### Picking a crystal by mean nearest-neighbour distance among crystals of space group P4/mmm that contain fluorine

Here's a search through 8 crystals of space group P4/mmm that contain fluorine for a mean nearest-neighbour distance of 3.2852 Å (tolerance 0.0300 Å). Each mean nearest-neighbour distance is a SevenNet-l3i5+D3(BJ) calculation in SevenNet 0.13.0, done one candidate at a time. For each candidate, the mean atomic mass is already available:

\begin{tabular}{lr}
\hline
candidate & mean atomic mass (u) \\
\hline
CsRbF2 & 64.09 \\
K2CdCl2F2 & 42.79 \\
K2CdI2F2 & 68.91 \\
CaF2 & 26.02 \\
K2CdBr2F2 & 55.49 \\
Na2HF & 16.50 \\
Cs2ClF & 80.07 \\
RbLiMgF4 & 27.53 \\
\hline
\end{tabular}

What helps here is that, in earlier results for crystals of space group P4/mmm that contain fluorine, a higher mean atomic mass has mostly come with a larger mean nearest-neighbour distance. So the mean atomic mass can guide which one to check.

The first candidate is K2CdI2F2, and its mean nearest-neighbour distance comes out at 2.6658 Å. Too low means going to a higher mean atomic mass. For Cs2ClF (mean atomic mass 80.07 u) the result is 3.2955 Å. This one meets the target of 3.2852 Å, so the search ends here after two runs.